Matching a wanted ionisation energy within films with (11-20) faces

The task is to find an ionisation energy of 3.84 eV, within 0.10 eV, among 15 films with (11-20) faces. Candidates are calculated one at a time using PBE in GPAW. Structures used here come from earlier relaxations with r2SCAN.

Earlier calculations give the band gap of each candidate:

```
candidate         crystal structure              film  band gap (eV)
Na2PdC2(11-20)                P-3m1             8.9 Å           0.70
Al2InAs3(11-20)                P3m1             6.2 Å           0.50
ZnCdSe2(11-20)                 P3m1            10.3 Å           1.61
Al2GaAs3(11-20)                P3m1             6.0 Å           0.38
Pb2SeS(11-20)                  R-3m             4.3 Å           1.61
Cd2PI(11-20)                   P3m1             6.5 Å           1.45
NaYS2(11-20)                   R-3m             3.9 Å           3.12
MgCdSeS(11-20)                 P3m1             8.3 Å           2.35
KSn2AsBr2(11-20)              P-6m2             4.2 Å           1.20
NaCNO(11-20)                    R3m             3.5 Å           5.01
Zn2TeSe(11-20)                  R3m             8.3 Å           1.75
SiGe3(11-20)                    R3m   6.0 Å, H-capped           1.56
In2SbP(11-20)                  P3m1             6.7 Å           0.75
CsCrS2(11-20)                  R-3m             7.3 Å           0.19
Si3Ge(11-20)                    R3m  11.6 Å, H-capped           0.94
```

In earlier results for films with (11-20) faces, the band gap and the ionisation energy mostly rose together, with a larger band gap matching a higher ionisation energy. This informs which candidate comes next. The calculation for NaCNO(11-20), the first candidate, yields an ionisation energy of 6.54 eV. To bring the value down, the next candidate has a smaller band gap. This is ZnCdSe2(11-20) at 1.61 eV, giving 5.71 eV. Too high. The next choice is Al2GaAs3(11-20), whose band gap of 0.38 eV is smaller, and its result is 5.17 eV. Since the value is above the target, we turn to CsCrS2(11-20), with a smaller band gap of 0.19 eV. It returns 2.71 eV. The search ends without a match. From the results so far and the rule that guided the search, the wanted crystal should have a band gap between 0.19 eV and 0.38 eV, but none of the untried candidates lies in that range. The closest result was that of CsCrS2(11-20), at 2.71 eV.